## Finding a crystal with a chosen Young's modulus among crystals that contain lithium

We search 10 crystals that contain lithium for one with a Young's modulus of 52.69 GPa, allowing 6.00 GPa either way. Each candidate is calculated on its own, with SevenNet-l3i5+D3(BJ) in SevenNet 0.13.0.

Each candidate's formation energy is known from earlier calculations, as shown in this table:

| candidate | structure | formation energy (eV/atom) |
|---|---|---|
| LiGaSe2 | I-42d | −0.909 |
| KLiNbSbO6 | R3 | −2.048 |
| Li8GeO6 | R-3 | −1.998 |
| Li3AgBr4 | R-3m | −1.422 |
| RbLiBrCl | R3m | −1.873 |
| LiBiSCl2 | Cmcm | −1.227 |
| Li2TaNbO6 | P4mm | −2.534 |
| NaLiTa2O6 | P4/mmm | −2.632 |
| NaLi7O4 | Cm | −1.840 |
| LiScSe2 | I4_1/amd | −1.635 |

To choose well, we use what earlier results show for crystals that contain lithium, namely that a higher formation energy mostly comes with a lower Young's modulus.

1. We start with Li2TaNbO6. Its Young's modulus comes out as 154.83 GPa.
2. Too high. So we look for a higher formation energy and choose NaLi7O4, at −1.840 eV/atom. Its result is 115.98 GPa.
3. We are above the target, which points to a higher formation energy. The next candidate is Li3AgBr4, with a formation energy of −1.422 eV/atom, and it gives 36.49 GPa.
4. Following a straight line through the two latest results, we want a formation energy near −1.507 eV/atom. LiScSe2, with −1.635 eV/atom, is the closest one left. It gives 88.53 GPa.

Here the search comes to an end without a hit. To see why, look at the range: based on what we have computed and the rule behind the search, the formation energy should sit between −1.635 eV/atom and −1.422 eV/atom. Every candidate still left lies outside it. Of the crystals we did compute, Li3AgBr4 came closest, with 36.49 GPa.